Reaching a target volume per atom in ZnTe (zinc blende) through the biaxial strain in the (001) plane

The task is to find the biaxial strain in the (001) plane that gives ZnTe (zinc blende) a volume per atom of 29.819 Å³ within 0.040 Å³. Each run is a SevenNet-0 calculation in SevenNet. We can run the calculations at -1.2, 0, +1.2 and +2.4 % and at no other setting.

The first run, at 0 %, gives 29.566 Å³.

So far the value is too low. The next setting follows from the fact that stretching a crystal usually gives it more volume, which points to +1.2 %. Its result is 29.806 Å³.

The value is acceptably close to 29.819 Å³, so no further runs are needed.